Using HSE06@PBE in GPAW, I calculate the band gap of 11 crystals that contain potassium one at a time until one gives 2.43 eV within 0.20 eV. The calculations start from structures previously relaxed with PBE.

The table gives the known mean atomic mass of each candidate.

```
candidate             mean atomic mass (u)
KLaMgMoO6 (F-43m)                       39
K2AuBi (Cmcm)                          121
KLaHf2O6 (Amm2)                         63
K2HCl (P4/mbm)                          29
K2SnBr6 (P4/mnc)                        75
K6IBrO2 (P4/mmm)                        47
KAuO5 (Ibam)                            45
RbKIn2B2P4H2O18 (P1)                    26
K5Sr2As3 (I4/mmm)                       60
K4Na4Si3GeAs8 (C2)                      50
K4NaAgCl6 (Cmmm)                        42
```

I chose candidates with this in mind: among crystals that contain potassium, earlier results show that the band gap is mostly smaller where the mean atomic mass is higher. For KLaHf2O6, the first candidate, I get 5.57 eV. Since the value is above the target, I choose K2AuBi, whose mean atomic mass is higher at 121 u. Its result is 1.40 eV. Since the value is below the target, I choose K2SnBr6, whose mean atomic mass is lower at 75 u. Its result is 2.58 eV. This is the crystal I was looking for.